Question: at which biaxial strain in the (001) plane does the band gap of GaAlAs2 (P-4m2) reach 0.622 eV, within 0.020 eV? Calculations with PBE in VASP answer it. The calculations can be done at -2, -1, 0, +1 and +2 % and at no other setting.

The first run is at -2 %. It gives 0.939 eV. The first run used a setting at one end of the range. Its result was too high. Only settings on one side remain. The next run uses 0 % and gives 0.853 eV. Right direction, too short a step. So +2 % is next. Result: 0.612 eV. The tolerance is met. The search stops here. For exactly 0.622 eV, interpolation gives about +1.92 %.